The question addressed was at which strain along [11-20] under uniaxial stress the minimum direct gap of CdCl2 (R-3m) attains 3.49 eV, within 0.01 eV. It was answered by PBEsol+D3(BJ) calculations performed with GPAW. Structural relaxation had been performed with PBE+D3(BJ) before the calculations reported here. For this search, computations are limited to the settings 0, +0.8, +1.6 and +2.4 %.

Initially, +0.8 % was used, and 3.46 eV was obtained. The first value lies below the target. To establish which way to proceed, a second run was carried out at +2.4 %. The result was 3.39 eV. According to a straight line through the last two runs, the target lies at about +0.11 %. The closest setting available, 0 %, gave 3.49 eV. This lies within the tolerance, and the search is ended.